## Crystals that contain bromine: selection by volume per atom

Which of 15 crystals that contain bromine has a volume per atom of 22.79 Å³, within 0.90 Å³? To answer this, the volume per atom is computed with PBEsol, using VASP 6.6.1, for one candidate at a time. Each candidate's mean atomic mass is known beforehand and appears in the following table.

```
candidate    structure  mean atomic mass (u)
RbInBrCl          P4mm                    79
Rb2SI3Br3          R3m                    91
CsZnBr3       P6_3/mmc                    88
Li3Ag3BrF5        P3m1                    43
Cs2BrF          P4/mbm                    91
Cs3SnPb2Br9      P-3m1                   110
Ag3Br2Cl         P-6m2                    86
InAgBr2            R3m                    96
Ni2PBr           P-4m2                    57
Ca2AsBr           R-3m                    59
Li6PBrO5         F-43m                    18
K3MoBr6          Fm-3m                    69
KBrO3              R3m                    33
Tl2SnBr6         Fm-3m                   112
Na5Br2Cl3         Immm                    38
```

Earlier results for crystals that contain bromine show that those with a higher mean atomic mass mostly have a larger volume per atom. This guides the choice of candidates.

The calculation for Tl2SnBr6, the first candidate, gives 30.83 Å³. This is too high, so the next candidate should have a lower mean atomic mass: Ag3Br2Cl, with 86 u. It gives 22.34 Å³. This is close enough to the target of 22.79 Å³, and the search among the crystals ends here.